## Finding the biaxial strain in its plane that sets the minimum direct gap of GeSb2Te4 (single layer)

We ask at which biaxial strain in its plane the minimum direct gap of GeSb2Te4 (single layer) reaches 0.59 eV, within 0.01 eV. PBE calculations in GPAW answer this. Calculations are available only at -0.75, 0, +0.75 and +1.5 %.

Run one uses 0 % and gives 0.55 eV. Too low so far. With one run, the way is unclear. We test +1.5 %, which gives 0.48 eV. A straight line through the last two runs reaches the target at about -0.86 %. The nearest available setting is -0.75 %. It gives 0.59 eV. This value is close enough to 0.59 eV. The search is complete after three runs.